We search 13 crystals of two elements for a minimum direct gap of 9.437 eV, within 0.400 eV, with one HSE06 calculation in VASP 6.6.1 per candidate.

Previously calculated volumes per atom of the candidates are given in the table below.

```
candidate        volume per atom (Å³)
InSb (wurtzite)                 35.04
Au2S (Pn-3m)                    24.87
MgS (P6_3mc)                    22.62
CaS2 (Immm)                     23.52
MgO2 (Pa-3)                      9.40
SiO2 (I-42d)                    15.50
BeO (P4_2/mnm)                   7.09
SrO (rock salt)                 17.23
HgS (wurtzite)                  26.09
CaF2 (fluorite)                 13.69
Li2Se (Pn-3m)                   27.54
Au2Se (Pn-3m)                   28.71
BiO2 (C2/c)                     14.40
```

For crystals of two elements, earlier results indicate that the minimum direct gap is mostly smaller where the volume per atom is larger. This guides the choice.

SiO2 comes first and gives 7.587 eV. Since the result is too low, we turn to a smaller volume per atom and take MgO2 (9.40 Å³). It gives 6.636 eV. The result for MgO2 runs against the rule of thumb and lies further from the target, so more than the volume per atom matters. We continue. Being too low, the result calls for a smaller volume per atom. BeO, with 7.09 Å³, gives 9.245 eV. This result is within tolerance of the target, so this is the crystal sought.